### Adjusting the biaxial strain in the (100) plane to set the density of ZrHfTiSiO8 (P2)

For ZrHfTiSiO8 (P2), the aim was to find the biaxial strain in the (100) plane at which the density came to 5.372 g/cm³, to within 0.009 g/cm³. This was done by calculations with MACE-MPA-0+D3(BJ), using MACE 0.3.16. Calculations could be performed at -2, -1, 0, +1 and +2 %, and at these settings alone.

The search began at +2 %, where the value came out at 5.324 g/cm³. So far the result had been too low. It is known that stretching a crystal usually lowers its density. The search therefore moved to 0 %, and this gave 5.410 g/cm³. A straight line through the two most recent runs met the target at roughly +0.9 %. Since +1 % was the nearest available setting, it was taken next. It gave 5.366 g/cm³. This lay within the tolerance of the target, and the search ended there after three runs.

The complete record of runs, in the order in which they were made, is given in the following table.

```
strain (%)  density (g/cm³)
2                     5.324
0                     5.410
1                     5.366
```